**Finding a target maximum lasting d-shell moment among crystals that contain manganese**

The goal is a maximum lasting d-shell moment of 0.92 μB, within 0.10 μB. The candidates are 10 crystals that contain manganese. We calculate them one after the other with PBEsol+DMFT, using w2dynamics. Structure relaxation was a separate step. It used another method, r2SCAN. The DMFT results are for the paramagnetic state at 600 K. For each candidate, the maximum instantaneous d-shell moment is known from earlier work. Here are the values.

| candidate | max. instantaneous moment of a d shell (μB) |
|---|---|
| MnNi6Sn (Fm-3m) | 3.822 |
| KMnAgCl6 (P312) | 3.433 |
| Mn5AlSi4 (P4/mmm) | 2.649 |
| MnBiO3 (R3m) | 4.002 |
| ScMnS2 (P4/mmm) | 4.194 |
| MnW3B8 (Pm) | 2.302 |
| MnWB4 (P2_1/m) | 2.175 |
| MnAlCo2 (P4_2/mmc) | 3.511 |
| MnNi3 (Cu3Au type) | 3.627 |
| Mn4Al5Co (P4/mmm) | 2.967 |

We use a trend from earlier results. In crystals that contain manganese, a larger maximum instantaneous d-shell moment usually comes with a larger maximum lasting d-shell moment.

The first candidate is MnNi6Sn. The calculation gives 3.69 μB.

Too high. We move to a smaller maximum instantaneous d-shell moment and choose MnWB4, whose maximum instantaneous d-shell moment is 2.175 μB. The result is 0.86 μB.

So this crystal is the one we wanted. We stop.